Search over pressure for a target volume per atom of SnO2 (rutile)

Using LDA in Quantum ESPRESSO 7.5, I searched for the pressure at which SnO2 (rutile) has a volume per atom of 11.668 Å³, within 0.030 Å³. The answer has to come from runs at 0, 4, 8 and 12 GPa, as I cannot run at any other setting.

At 12 GPa, the first run gives 11.278 Å³.

The current value is too low. From physics, pressure lowers the volume per atom. The next setting is therefore 4 GPa, and there the value is 11.656 Å³.

That result lies close enough to the target of 11.668 Å³, and the search stops after two runs.